This entry records the search for the strain along [100] under uniaxial stress at which the transverse strain of Ni4CuAgSn2 (P4/mmm) reaches −0.24 %, within 0.05 %. Each run is a PBEsol calculation performed in VASP 6.6.1. Calculations are available only at the following settings: -1, -0.5, +0.5 and +1 %.

The initial setting is +1 %, and the corresponding result is −0.49 %. So far the result is too low. It is known that a crystal that is stretched in one direction usually shrinks across it. The search therefore moves to +0.5 %, which yields −0.24 %. The deviation from the target is within the tolerance, and the search stops here.